We determine the share of Ba replaced by Sr for which the lattice parameter b of Ba3Zr2SnO9 (Cmmm) equals 17.5040 Å within 0.0100 Å, and we do so by running PBEsol calculations in SIESTA 5.4.2. Our runs are limited to the settings 0, 33.3, 66.7 and 100 %.

We start at 100 % and obtain 17.4291 Å. I start at one end of the range, and the result falls short. This leaves settings on one side only. With 33.3 %, the value becomes 17.5608 Å.

From a linear estimate based on the last two runs, we expect the target near 62 %. We run at 66.7 %, the closest available setting, and obtain 17.5093 Å. The search stops here, with three runs in total, because this value matches 17.5040 Å closely enough.